Goal: find the pressure at which MnTe (I-4m2) has a maximum atomic spin moment of 3.80 μB, within 0.01 μB. We use PBEsol calculations in VASP 6.6.1. The data set covers 0, 1.5, 3 and 6 GPa and no other settings.

The first run, at 0 GPa, gives 4.02 μB. The first result, from an end setting, was too high. Settings on one side are all that is left. We try 1.5 GPa next. The result is 3.97 μB. A linear estimate places the target at about 6.6 GPa. So the next run is at 6 GPa, which gives 3.80 μB. This is within the tolerance. The search ends here.